# On the biaxial strain in the (010) plane required for a given maximum zone-centre phonon frequency without LO shift in Mg3Te2Se (Imm2)

The question addressed here is what biaxial strain in the (010) plane gives Mg3Te2Se (Imm2) a maximum zone-centre phonon frequency without LO shift of 236.70 cm⁻¹, allowing a deviation of 0.40 cm⁻¹. It is answered by calculations with CHGNet 0.3.0 in the chgnet package. Runs can be carried out at 0, +0.75, +1.5 and +2.25 % and at no other settings.

The value obtained at +2.25 %, the starting point, is 223.08 cm⁻¹. With the first run at the outermost setting and its value too low, only settings on the opposite side are left to consider. The next run, at +1.5 %, gives 236.60 cm⁻¹. The result is within the tolerance, so no further runs are needed. The search required two runs in total.